To find at which thickness of a film with (11-20) faces the mean nearest-neighbour distance of PtRh (R-3m) comes to 2.645 Å, within 0.002 Å, we ran calculations with PBEsol in GPAW. Calculations can be run only at the following settings: 5.5, 6.8, 8.2 and 9.5 Å.

At 5.5 Å, the first calculation gives 2.605 Å. The starting setting sat at the edge of what is available, and the value it produced is too low. That leaves only settings on one side. Running 8.2 Å next gives 2.625 Å. That step was in the right direction but too short. We go further, to 9.5 Å, which gives 2.645 Å. With this result inside the tolerance, the search for 2.645 Å is complete after three runs.